The band gap is to be calculated, candidate by candidate, for 17 crystals that contain zinc until one matches 1.11 eV within 0.20 eV. All runs use PBEsol in VASP.

Earlier calculations give the formation energy of each candidate:

```
candidate,structure,formation energy (eV/atom)
Zn2Pb,antifluorite,0.326
LaZnSn,Ima2,-0.560
ZnSiO3,R-3,-2.280
MgZnCd4O6,Cm,-1.384
Zn3HgS4,Cm,-0.630
Zn13Cr,C2/m,0.020
Mg3ZnS4,P-43m,-1.252
Mg7ZnO8,Cmmm,-2.647
Mg3Zn3Te2Se4,Cm,-0.802
ZnCr4SiC2,P-6m2,-0.175
Zn2PI,P-6m2,-0.131
MgZn2CdS4,Cm,-0.898
MgZnGe2O4,Cm,-1.518
Zn3CdS4,Cm,-0.745
Zn3Ga3SbAs2S3,Cm,-0.464
ZnNiGe2,P-3m1,-0.155
Mg2Zn2TeSe3,R3m,-0.792
```

Guided by earlier results for crystals that contain zinc, in which the band gap is mostly smaller where the formation energy is higher, the search proceeds accordingly.

The first candidate is Zn3CdS4, with a band gap of 1.69 eV. This is too high, so a crystal with a higher formation energy follows: Zn3Ga3SbAs2S3, with -0.464 eV/atom. It gives 0.50 eV. Linear estimation gives a formation energy of about -0.608 eV/atom for the target. Among the candidates left, Zn3HgS4 lies nearest at -0.630 eV/atom, and its result is 1.13 eV. This is the crystal sought, and the search ends after three runs.